Goal: find which of 16 crystals that contain oxygen comes to a mean nearest-neighbour distance of 2.248 Å, within 0.020 Å. I ran PBE in VASP, one candidate after another. The table below lists the mean atomic mass of each candidate, which was already known.

| candidate | mean atomic mass (u) |
|---|---|
| TaPb2BiO6 (Fm-3m) | 90.03 |
| Bi4PIO4 (C2/m) | 105.78 |
| Li7AgO4 (R-3m) | 18.37 |
| Sr2NiReO6 (Fm-3m) | 51.61 |
| CaMgO2 (R-3m) | 24.10 |
| NaMo3O9 (P6/mmm) | 34.99 |
| CaSc2SnO6 (R-3) | 34.47 |
| Ni2TeO6 (P4_2/mnm) | 37.89 |
| LaLu2YO6 (P-3m1) | 67.38 |
| Hf6SiSnO16 (C2/m) | 61.40 |
| LaLuTi2O6 (P4/mmm) | 50.56 |
| ZrTi3O8 (C2/m) | 30.23 |
| KTa2HO6 (R3) | 49.80 |
| Sc2TeO2 (I4/mmm) | 49.90 |
| Zr6SiGeO16 (C2) | 37.67 |
| Mg2SnO4 (Pbam) | 33.05 |

For crystals that contain oxygen, earlier results point to a pattern: a higher mean atomic mass usually comes with a larger mean nearest-neighbour distance. That is what I went by here.

For CaSc2SnO6, the first one I calculated, the mean nearest-neighbour distance is 2.089 Å.

That is too low, so next is a crystal with a higher mean atomic mass: Sr2NiReO6, with 51.61 u. It gives 2.119 Å.

Too low. I moved to LaLu2YO6, whose mean atomic mass is higher at 67.38 u, and got 2.224 Å.

Below the target, so I went to a higher mean atomic mass. TaPb2BiO6 (90.03 u) gives 2.234 Å.

That is close enough to 2.248 Å, so the search ends with this crystal.